This entry searches 12 films that contain nitrogen for one whose ionisation energy is 3.74 eV to within 0.10 eV. Candidates are calculated one after another with PBEsol, using VASP 6.6.1. Values of the mean nearest-neighbour distance from earlier calculations are available for all candidates and are shown below.

\begin{tabular}{lrrr}
\hline
candidate & crystal structure & film & mean nearest-neighbour distance (Å) \\
\hline
GaAlN2(11-20) & R-3m & 7.3 Å & 1.98 \\
ScAlN2(11-20) & P3m1 & 5.0 Å & 1.89 \\
AlGaPN(11-20) & P3m1 & 5.2 Å & 1.98 \\
Si2GeN4(010) & P2\_1/m & 4.4 Å & 1.70 \\
ScAl3N4(11-20) & P3m1 & 6.4 Å & 1.86 \\
Ge2N2O(010) & Cmc2\_1 & 11.6 Å & 1.78 \\
Sc2AlIn2N5(010) & Imm2 & 4.5 Å & 2.16 \\
ScAl2InN4(110) & Imma & 8.7 Å & 2.07 \\
Y2Sc3N5(110) & I4/mmm & 4.7 Å & 2.16 \\
NaTaN2(11-20) & R-3m & 6.2 Å & 2.08 \\
SiGeN2O(100) & – & 10 Å, N at the surface & 1.68 \\
Sc2InN3(001) & Immm & 14.4 Å & 2.17 \\
\hline
\end{tabular}

The choice is guided by earlier results for films that contain nitrogen, in which the ionisation energy mostly falls as the mean nearest-neighbour distance rises. The first candidate is ScAl3N4(11-20), with a calculated ionisation energy of 5.14 eV. That is too high, so a crystal with a larger mean nearest-neighbour distance is chosen next: ScAl2InN4(110), whose mean nearest-neighbour distance is 2.07 Å. It gives 4.38 eV. As the result is too high, the search moves to a larger mean nearest-neighbour distance and takes Sc2InN3(001) (2.17 Å), which comes out at 3.72 eV. With this the result falls inside the tolerance, which identifies the crystal that was looked for.